Target: a mean nearest-neighbour distance of 2.9270 Å for KSnAs (P6_3mc), to within 0.0010 Å. Variable: biaxial strain in the (10-10) plane. Calculations: r2SCAN, VASP 6.6.1. Calculations are available only at -2, -1, 0, +1 and +2 %.

An initial calculation at 0 % gives 2.9207 Å. The result is too low. The next setting, +1 %, was taken on the side indicated by the fact that stretching a crystal usually moves its atoms apart. It gave 2.9238 Å. By a linear estimate from the two latest runs, the target lies at about +2.0 %. The run is made at +2 %, the nearest possible setting, and gives 2.9267 Å. The deviation from the target 2.9270 Å is within the tolerance, so the search stops here.